**Elastic constant C12 among crystals of space group R-3m**

The aim is to identify, among 16 crystals of space group R-3m, a crystal whose elastic constant C12 is 168.0 GPa within 6.0 GPa. Calculations with MACE-MPA-0 in MACE 0.3.16 are performed on one candidate at a time.

For each candidate the mean nearest-neighbour distance is known from prior calculations, as set out below.

\begin{tabular}{lr}
\hline
candidate & mean nearest-neighbour distance (Å) \\
\hline
Zr3NbC2N2 & 2.29 \\
AgSnBi & 2.89 \\
CaGe2 & 2.74 \\
CaLu2ZrCu4 & 2.82 \\
ScNbO2 & 2.20 \\
Li4AlAgPd2 & 2.59 \\
LaSm & 3.68 \\
AlCo2Rh & 2.52 \\
Zr4NbN5 & 2.28 \\
MgPdO2 & 2.17 \\
TiCo4W & 2.46 \\
AlAuS2 & 2.36 \\
Fe4Ni & 2.47 \\
Li2ScTaCo4 & 2.49 \\
Al2FeCoAs2 & 2.41 \\
AlGaAg2O4 & 2.02 \\
\hline
\end{tabular}

Prior results for crystals of space group R-3m suggest that the elastic constant C12 is mostly lower where the mean nearest-neighbour distance is larger, and the search makes use of this relation.

The search begins with ScNbO2, for which the calculation gives 204.5 GPa. The value lies above the target. The next candidate is therefore Al2FeCoAs2, with a larger mean nearest-neighbour distance of 2.41 Å, and its calculation yields 64.5 GPa. A linear estimate from the last two results puts the target near a mean nearest-neighbour distance of 2.25 Å. Of the candidates still available, Zr4NbN5, at 2.28 Å, is closest, and its calculation yields 172.0 GPa. With this value the search is complete, as this crystal meets the requirement.